In this example we had 11 crystals of space group P6/mmm and wanted to find one with a volume per atom of 15.5 Å³, within 0.5 Å³. We calculated the volume per atom with PBE in VASP, one candidate at a time.

The mean atomic mass of each candidate was known beforehand and is listed below.

```
candidate  mean atomic mass (u)
AlH4                        6.2
K2In2Ag3                   90.2
Dy2Ti                     124.3
GdY2O2                     73.4
CoSi4                      34.3
Mo3Si4                     57.2
MgCd2O3                    49.5
ZrS2                       51.8
Cu4Mo                      70.0
LiRe2                     126.5
Ti3B4                      26.7
```

From earlier results we knew that, for crystals of space group P6/mmm, the volume per atom mostly rose with the mean atomic mass. So when we needed a larger volume per atom, we looked at candidates with a higher mean atomic mass.

The first candidate was GdY2O2, and its volume per atom came out as 31.1 Å³. Since the value was too high, the next candidate needed a lower mean atomic mass. We took AlH4 (6.2 u), which gave 8.7 Å³. We drew a straight line through the last two results. It reached the target at a mean atomic mass of about 26.6 u, so we took Ti3B4, the closest remaining candidate at 26.7 u. It gave 12.4 Å³. From a linear estimate through the last two points, the target lay near a mean atomic mass of 43.9 u. The nearest candidate left was MgCd2O3, with 49.5 u. Its result was 15.4 Å³. Since this matched the target of 15.5 Å³ closely enough, we had found the crystal we wanted.